At which pressure does the mean nearest-neighbour distance of InAlN2 (R3m) reach 1.9403 Å, within 0.0010 Å? Calculations with PBEsol in VASP are used to answer this. Calculations are available at 0, 1.5, 3 and 6 GPa and at no other settings.

A first calculation is made at 0 GPa and returns 1.9511 Å. So far the result is too high. It is known that pressure usually brings the atoms closer together, and this points the search toward 3 GPa. The value there is 1.9403 Å. Here the result agrees with the target of 1.9403 Å to within the tolerance, and the search closes after two runs.